# On the biaxial strain in the (010) plane at which ReMo3S8 (Imm2) attains a set mean nearest-neighbour distance

Sought: the biaxial strain in the (010) plane at which the mean nearest-neighbour distance of ReMo3S8 (Imm2) reaches 2.382 Å, within 0.001 Å. This is answered by calculations with r2SCAN+D3(BJ) in VASP. Runs can be performed at the following settings only: -2, -1, 0, +1 and +2 %.

First, 0 % is tried, giving 2.390 Å. The value so far is too high. Since stretching a crystal usually moves its atoms apart, −2 % was run next. It gave 2.382 Å. This result lies within the tolerance, so no further runs are needed. Total: two runs.